## Longitudinal speed of sound of HfN (rock salt) as a function of share of Hf replaced by Zr

At which share of Hf replaced by Zr does HfN (rock salt) reach a longitudinal speed of sound of 6.232 km/s, within 0.070 km/s? This is determined by calculations with r2SCAN in VASP. The permitted settings are 0, 25, 50, 75 and 100 %. No other values can be requested.

A first calculation at 75 % gives 7.404 km/s.

Too high. To find the direction, the next run is made at 25 %, giving 6.442 km/s.

Right direction, insufficient step. Next run at 0 %: 6.096 km/s.

The target 6.232 km/s is bracketed but not met. The results for 0 % and 25 %, two neighbouring settings, both miss the tolerance. 0 % is the closer of the two, with 6.096 km/s. A linear fit through both results meets 6.232 km/s at about 10 %.

The following table lists every run described above, in order of execution.

```
share replaced (%)  longitudinal speed of sound (km/s)
75                                               7.404
25                                               6.442
0                                                6.096
```